I want to know at which biaxial strain in the (100) plane the in-plane stress of SnPb (F222) reaches 0.894 GPa, within 0.090 GPa. I answer this with PET-MAD-S 1.6 calculations in UPET. The available runs cover -1, -0.5, +0.5 and +1 % and nothing in between.

The run at +0.5 % comes out at 0.477 GPa.

At this point the value was too low, and it is known that more stretching needs more tensile stress. Following that, I tried +1 %, which gave 0.900 GPa. So the answer is +1 %, where the value is 0.900 GPa, close enough to 0.894 GPa. I needed two runs.